Volume per atom of PtGe (Pnma) as a function of share of Pt replaced by Pd

The aim is to set the share of Pt replaced by Pd so that PtGe (Pnma) reaches a volume per atom of 16.104 Å³, to within 0.020 Å³. Calculations with PBEsol in SIESTA 5.4.2 are used for this. The available settings are 0, 25, 50, 75 and 100 %. No others can be run.

A first calculation at 25 % gives 16.309 Å³. That is too high. A second point is needed to see the trend. At 50 % the value is 16.221 Å³. A linear estimate from the last two points puts the target near 83 %. We run at 75 %, the closest setting on offer, and get 16.111 Å³. The target is met, so the search finishes.